The task is to find which of 13 crystals of three elements has a volume per atom of 12.15 Å³, to within 0.80 Å³. The volume per atom is calculated for one candidate at a time with PBE in the unnamed code. Each candidate's mean atomic mass is known in advance, as shown here.

```
candidate         structure  mean atomic mass (u)
Zr3SeS2              P6/mmm                  69.5
WMoGe4               P4/mmm                  95.1
Ti4RuC               P4/nmm                  50.8
Al3InSb4              P-4m2                  85.4
ScAl3N4              Pmn2_1                  22.7
TaMn2N3              P6/mmm                  55.5
TiWN2                 P-6m2                  64.9
TaInS3     cubic perovskite                  78.4
Al3GaIr              P4/mmm                  68.6
TaTlO2               P6/mmm                 104.3
Lu3Pb3As2              Pmmm                 162.0
Li3HSe                Pm-3m                  20.2
Cs2BN2               P4/mmm                  60.9
```

The selection draws on earlier results for crystals of three elements, in which a higher mean atomic mass has mostly been accompanied by a larger volume per atom.

1. The first calculation, for Cs2BN2, yields 32.29 Å³.
2. Since the value is too high, the search moves to a lower mean atomic mass and takes Li3HSe (20.2 u), which yields 12.27 Å³.

The result lies within tolerance of the target of 12.15 Å³, so the search closes with this crystal.